At which biaxial strain in the (001) plane does the minimum direct gap of SiGe3O8 (Immm) reach 4.3 eV, within 0.1 eV? We answer this with HSE06@PBE calculations in GPAW. Prior relaxation of the structures used PBE. The accessible settings are restricted to -3, -2, -1 and 0 %.

Starting from -1 %, the calculation gives 4.0 eV. With the result below the target and only one point available, a run at -2 % tests the direction. It returns 4.3 eV. The result is close enough to the target of 4.3 eV, so no further runs are needed.